# Strain along [001] under uniaxial stress as a handle on the density of AlRu (CsCl type)

I looked for the strain along [001] under uniaxial stress that brings the density of AlRu (CsCl type) to 7.759 g/cm³, within 0.005 g/cm³, using PBE in CP2K 2026.2. The calculations can only be done at -1.6, -0.8, 0, +0.8 and +1.6 %. Any answer has to come from that set.

The first run, at 0 %, gives 7.807 g/cm³.

As the value is too high and stretching a crystal usually lowers its density, the search shifts to +1.6 %. That run gave 7.759 g/cm³.

That sits within the tolerance of the target, so no further runs are needed. Total: two runs.